The aim is to find the biaxial strain in the (110) plane at which the Fermi velocity of Li2GaPt (F-43m) reaches 9.128 ×10⁵ m/s, within 0.020 ×10⁵ m/s. This is determined with r2SCAN calculations in VASP 6.6.1. Structural relaxation had been carried out beforehand with PBEsol. Runs are available at -3, -1.5, 0, +1.5 and +3 % and at no intermediate or further settings.

A first run at 0 % results in 9.030 ×10⁵ m/s. The result is too low. A second run at +3 % is needed to see the direction of the change and gives 8.818 ×10⁵ m/s.

From the last two runs, a linear estimate gives roughly −1.4 %. The next run is therefore at −1.5 %, the nearest possible setting, and gives 9.128 ×10⁵ m/s. This is sufficiently close to the target of 9.128 ×10⁵ m/s, so the search ends after three runs.